# Biaxial strain in the (001) plane as a handle on the in-plane stress of NbW3SeS7 (Pm)

Using LDA in SIESTA, we vary the biaxial strain in the (001) plane for NbW3SeS7 (Pm) until its in-plane stress comes to -6.3 GPa, within 0.6 GPa. Only the settings -2, -1, +1 and +2 % are available for runs.

Our first run is at +1 %. It yields 2.8 GPa. So far the result is too high, and more stretching needs more tensile stress. That points to -1 % as the next setting. It gives -3.1 GPa.

A straight line through the last two runs reaches the target at about -2.1 %. The nearest available setting is -2 %, which gives -6.4 GPa. The result lies within the tolerance, and the search is done after three runs.